Screening crystals that contain aluminium for a given band gap

The task is to find, among 10 crystals that contain aluminium, a crystal with a band gap of 2.6 eV, within 0.1 eV. We calculate the band gap for one candidate after another, with LAK in VASP. The crystal structures were not relaxed with the same method. That step had already been done with PBE. The following table shows the mean atomic mass for all candidates, taken as known.

```
candidate             mean atomic mass (u)
TiTaAlO6 (P4_2nm)                       39
Al3In3Sb2AsP3 (P31m)                    70
Lu2Zr3Al3 (Amm2)                        88
Al4Ga4P7N (Cm)                          39
AlGa3O6 (Cm)                            33
YAlGaN3 (Cm)                            38
AlInAsP (Pmm2)                          62
Zn3AlPt3Sn (Amm2)                      116
AlGa5N6 (Cm)                            38
ScAlIn2N4 (P2/m)                        45
```

To choose among the candidates, we use a trend seen in earlier results for crystals that contain aluminium: those with a higher mean atomic mass mostly show a smaller band gap. The calculation for Lu2Zr3Al3 comes first and gives 0.0 eV. This is too low, so we turn to a crystal with a lower mean atomic mass: AlGa3O6, whose mean atomic mass is 33 u. It gives 3.4 eV. The last two results give a linear estimate. The target should lie at a mean atomic mass of about 46 u. Among those left, ScAlIn2N4 is closest at 45 u. It yields 1.6 eV. The result is below the target. We therefore choose a candidate with a lower mean atomic mass, namely YAlGaN3 at 38 u, and obtain 3.1 eV. We are above the target, and a crystal with a higher mean atomic mass comes next: TiTaAlO6, at 39 u. Its result is 2.6 eV. This crystal is the one we were looking for, so the search ends here.